The question is which of 15 crystals that contain yttrium has a transverse speed of sound of 3.93 km/s, within 0.20 km/s. The transverse speed of sound is calculated for one candidate at a time with PET-OMat-S in UPET.

From earlier calculations, the volume per atom of each candidate is already known:

```
candidate          volume per atom (Å³)
Y2Sc2AlInN6 (Cm)                 12.454
Na3SrYSe4 (P-43m)                32.928
YAl3Ag2 (P6/mmm)                 19.284
Y2TiGe2 (P4/mbm)                 21.862
YSc3AlN5 (R3m)                   11.535
Y3Au3Se4S2 (R3)                  26.712
YIn3N4 (Cmmm)                    13.484
YOs2ReSi2 (Cmmm)                 16.547
YAl10InN12 (P-1)                  9.418
YSc2In3N6 (C2)                   12.840
Y4MgScRu2 (R-3m)                 22.809
Y2Ga8Cu (P4/mmm)                 18.958
Cs2NaYF6 (Fm-3m)                 19.408
YScInN3 (P-3m1)                  13.073
ErYGaCd (F-43m)                  24.151
```

Among crystals that contain yttrium, earlier results indicate that a larger volume per atom usually goes with a lower transverse speed of sound. That trend is used to guide the search.

First up is Y2TiGe2, with a result of 3.08 km/s. As the result lies below the target, the search continues with Y2Ga8Cu, where the volume per atom is smaller at 18.958 Å³, and obtains 2.27 km/s. For Y2Ga8Cu the value went the wrong way despite the rule of thumb, which shows that the volume per atom alone does not decide the outcome. Even so, the search goes on. As the result lies below the target, the search continues with YSc3AlN5, where the volume per atom is smaller at 11.535 Å³, and obtains 5.21 km/s. The last two results, joined by a straight line, suggest a volume per atom of about 14.767 Å³. That makes YIn3N4 the next choice, with 13.484 Å³, and it returns 3.37 km/s. A linear estimate from the last two results points to a volume per atom of roughly 12.891 Å³. The nearest remaining crystal is YSc2In3N6 (12.840 Å³), and its result is 3.81 km/s. Since this meets the target value 3.93 km/s, the search is finished.